# Progress on a search of crystals that contain magnesium by formation energy

Which of the 12 crystals that contain magnesium reaches a formation energy of -2.3775 eV/atom, within 0.1000 eV/atom? We answer this by calculating candidates one at a time with PBEsol in the unnamed plane-wave code. Previous calculations supply the volume per atom of each candidate. They are summarised in the following table.

```
candidate      structure  volume per atom (Å³)
LaMg3              Fm-3m                 25.61
CaMgSi2Ge2           R3m                 20.97
La2MgGeO6            R-3                 11.63
Ba2MgAs2          Cmc2_1                 31.55
Mg4AlIn3P4O20         P1                 13.44
Ca3MgSe4            Imm2                 29.30
MgCdGe2P4            I-4                 22.01
MgZn3TeS3           P3m1                 22.12
LaMg2TaO6         P4/mmm                 15.19
MgF2              rutile                 10.98
MgCu2SnSe4         I-42m                 23.60
MgZn7Si4           P-43m                 16.91
```

A useful guide comes from earlier results for crystals that contain magnesium: where the volume per atom is larger, the formation energy is mostly higher as well. For the first candidate, MgCu2SnSe4, the result is -0.4889 eV/atom. Since the value is too high, we picked Mg4AlIn3P4O20, which has a smaller volume per atom of 13.44 Å³. The result is -2.3551 eV/atom. The result lies close enough to -2.3775 eV/atom, which makes this crystal the one we wanted. The search ended after two runs.